## Al2BN3 (P3m1): setting the mean nearest-neighbour distance by means of pressure

The pressure is varied until the mean nearest-neighbour distance of Al2BN3 (P3m1) equals 1.6972 Å to within 0.0010 Å. Each run is a calculation with PET-OMAD-S in UPET. Calculations are available only at the following settings: 0, 3, 6, 9 and 12 GPa.

The first run, at 0 GPa, gives 1.7221 Å. The present value is too high. As pressure usually brings the atoms closer together, the appropriate next setting is 3 GPa. The calculation at this setting gives 1.7156 Å. From the last two points, a linear estimate puts the target at roughly 11.5 GPa. Using 12 GPa, the nearest available setting, the calculation gives 1.6977 Å. The result matches the target within the tolerance, and the workflow stops after three runs.